We now ask which of 12 crystals that contain vanadium has an elastic constant C33 of 147 GPa, within 20 GPa. The elastic constant C33 is calculated with PET-OMat-S in UPET 0.3.1, one candidate at a time.

Before starting, it helps to recall the formation energy of the candidates, known from earlier calculations:

| candidate | formation energy (eV/atom) |
|---|---|
| VMo3N4 (P-3m1) | −0.6588 |
| VCu8 (I4/mmm) | 0.0966 |
| VWN2 (P-3m1) | −0.7132 |
| V2Al (P4_2/mnm) | −0.1610 |
| VFe2N3 (P-3m1) | −0.2067 |
| VFeAs2 (P-3m1) | −0.2535 |
| HfVSi2 (R-3m) | −0.3397 |
| VGeSnC (P3m1) | 0.6495 |
| Ta3V8W (R3m) | −0.1209 |
| TiVC (P3m1) | −0.5687 |
| Y3V3Tl2C2 (P-4m2) | −0.0997 |
| Ta3VCrC5 (R3m) | −0.4103 |

In earlier results for crystals that contain vanadium, crystals whose formation energy is higher mostly have an elastic constant C33 that is lower. This gives us a reasonable order in which to try the candidates. The first candidate is VFe2N3, and its elastic constant C33 comes out as 266 GPa. Since the value is too high, the next candidate should have a higher formation energy. We take Y3V3Tl2C2, with −0.0997 eV/atom, which gives 179 GPa. The result is above the target. We therefore choose a candidate with a higher formation energy, namely VCu8 at 0.0966 eV/atom, and obtain 160 GPa. Since this falls within the tolerance, this crystal is the answer, found after three runs.